Here the share of Te replaced by Se is varied until the effective hole mass of LiZnPTe4 (I-4) comes to 0.593 mₑ, allowing 0.010 mₑ either way. Each run is a PBEsol calculation in VASP 6.6.1. Only the following settings can be run: 0, 50, 75 and 100 %.

The first calculation is at 0 % and yields 0.472 mₑ. The first run used a setting at one end of the range, and its value came out too low. That leaves only the settings on one side, so the next run uses 50 %. It gives 0.574 mₑ.

The result moved toward the target but did not reach it. A run further along, at 75 %, gives 0.625 mₑ. No setting hits the target. The target of 0.593 mₑ lies between the results for 50 % and 75 %, which are neighbouring settings, but neither result is within tolerance. The closest is 50 %, with 0.574 mₑ. A straight line between the two results reaches the target at about 59 %.